Finding a given volume per atom among crystals of space group P6_3/mmc that contain carbon

Which of 10 crystals of space group P6_3/mmc that contain carbon has a volume per atom of 12.9 Å³ within 0.2 Å³? Candidates calculated in turn with rev-vdW-DF2 using CP2K 2026.2.

Listed below: candidates and mean atomic mass (known beforehand).

| candidate | mean atomic mass (u) |
|---|---|
| Hf2AlC | 99.0 |
| NbC | 52.5 |
| VC | 31.5 |
| V2AlC | 35.2 |
| GaC | 40.9 |
| Zr2AlC | 55.4 |
| TaC | 96.5 |
| AlC | 19.5 |
| Ti2GeC | 45.1 |
| Ti2AlC | 33.7 |

For crystals of space group P6_3/mmc that contain carbon, earlier results give a trend: where the mean atomic mass is higher, the volume per atom is mostly larger. The choice of candidates follows this.

Start with Ti2GeC: 13.4 Å³. Above target, so lower mean atomic mass next: V2AlC, mean atomic mass 35.2 u, gives 12.0 Å³. Linear estimate: mean atomic mass about 41.6 u. Closest remaining candidate GaC (40.9 u): 12.8 Å³. This crystal fits. No further candidates checked.